# The elastic constant C44 of crystals of space group I4/mmm: a targeted screening

Among 13 crystals of space group I4/mmm, we seek one whose elastic constant C44 equals 39.82 GPa within 4.00 GPa, evaluating the candidates one after another with PBEsol in the unnamed code.

Earlier calculations provide the volume per atom for every candidate, as summarised below.

```
candidate  volume per atom (Å³)
SrCaSb                    33.33
Pb3Te2S                   30.95
GaNi7P2                   11.31
AlCu2                     12.23
Sn5Te4Se                  30.15
Ti2AlCu                   14.68
Nb2VCN2                   10.11
ThGeTe                    26.25
Cu2AgAu                   14.11
Ag5BrCl4                  20.78
ZrNb2CN2                  11.17
InNiSn                    19.07
La2Sb                     31.32
```

For crystals of space group I4/mmm, earlier results indicate that the elastic constant C44 is mostly lower where the volume per atom is larger, and the search made use of this. The first candidate is SrCaSb, whose elastic constant C44 comes out as 22.41 GPa. The result is below the target, so Sn5Te4Se, with a smaller volume per atom of 30.15 Å³, is calculated next and gives 15.46 GPa. With Sn5Te4Se, the result moves away from the target despite the rule of thumb, so the volume per atom is not the only factor. The search goes on. To raise the result, we choose a crystal with a smaller volume per atom, Ag5BrCl4 at 20.78 Å³, which gives 5.07 GPa. Against the rule of thumb, the step to Ag5BrCl4 moved the result away from the target. The volume per atom is therefore not all that matters, and we carry on. With the result too low, the search moves to Cu2AgAu, whose volume per atom of 14.11 Å³ is smaller, and obtains 79.05 GPa. Following a linear estimate of about 17.65 Å³ for the volume per atom, we choose InNiSn, the closest remaining candidate at 19.07 Å³, and obtain 37.42 GPa. Its value matches the target of 39.82 GPa within the tolerance, so this crystal is the one the search was looking for.